Candidates from 11 crystals of space group Amm2 are calculated one by one with PET-OMAD-S in UPET until one has a shear modulus of 76.3 GPa within 7.0 GPa. The mean nearest-neighbour distance of each candidate, known from earlier calculations, is listed below.

| candidate | mean nearest-neighbour distance (Å) |
|---|---|
| Ti4NbW2MoSi8 | 2.58 |
| VW2CN2 | 2.13 |
| TaW2CN2 | 2.18 |
| Zn4Te2SeS | 2.45 |
| TaVWN3 | 2.14 |
| Ti2NbCN2 | 2.12 |
| Zn4Te3Se | 2.54 |
| Zr5HfAl2N2 | 2.37 |
| NbW2CN2 | 2.17 |
| Al2In2SbAs2P | 2.50 |
| Mg3ZnTeSe2S | 2.52 |

Previous results for crystals of space group Amm2 link a larger mean nearest-neighbour distance mostly to a lower shear modulus, and the choice is based on this. We start with Zn4Te2SeS, whose shear modulus comes out as 26.5 GPa. The value falls short of the target, so Zr5HfAl2N2, with a smaller mean nearest-neighbour distance of 2.37 Å, comes next and gives 76.5 GPa. This crystal matches the target of 76.3 GPa within tolerance and is the one sought, found after two runs.